The task for ZnCd5S6 (R3) is to find the biaxial strain in the (0001) plane that brings its mean nearest-neighbour distance to 2.4730 Å, within 0.0010 Å, using MACE-MPA-0 calculations in MACE 0.3.16. Runs can be done at -3, -2, -1 and 0 % only.

First run at −2 %: 2.4641 Å. Current result is too low, and stretching a crystal usually moves its atoms apart. That points to −1 %, which comes out at 2.4730 Å. This meets the tolerance. Search finished.